## Tuning the maximum zone-centre phonon frequency without LO shift of SiC (P6_3mc) by biaxial strain in the (0001) plane

Calculations with PET-MAD-S 1.6+D3(BJ), run in UPET 0.3.1, were set up to find the biaxial strain in the (0001) plane at which the maximum zone-centre phonon frequency without LO shift of SiC (P6_3mc) reached 906.8 cm⁻¹, give or take 0.9 cm⁻¹. Only a fixed set of settings was available for the simulations: -1, 0, +1 and +2 %.

At 0 %, the starting point, the result was 916.0 cm⁻¹. That was too high, and a single run could not show which way to go, so a second run followed at −1 %. It gave 926.9 cm⁻¹.

A straight line through the last two runs reached the target at about +0.8 %. The nearest available setting was +1 %, which gave 908.5 cm⁻¹. The result moved toward the target without reaching it, so the search continued to +2 %, which gave 903.9 cm⁻¹. No setting hit the mark. The neighbours +1 % and +2 % bracketed 906.8 cm⁻¹, yet both missed by more than the tolerance allowed. Of the two, +1 % came closest, with 908.5 cm⁻¹, and a straight line through both results crossed the target near +1.4 %.